The share of Ga replaced by Hg at which the maximum gap near the Fermi level of Ga2AsP (P-4m2) reaches 0.8 eV within 0.1 eV is sought. It is determined by r2SCAN calculations with the unnamed plane-wave code. The settings available for runs are limited to 0, 5, 12.5 and 25 %.

The calculation at 0 % yields 1.6 eV.

With the end of the range already tried and found too high, the remaining settings all lay on one side. Of these, 12.5 % was chosen next. It gave 0.8 eV. Since the target is reached within the tolerance, the search is complete.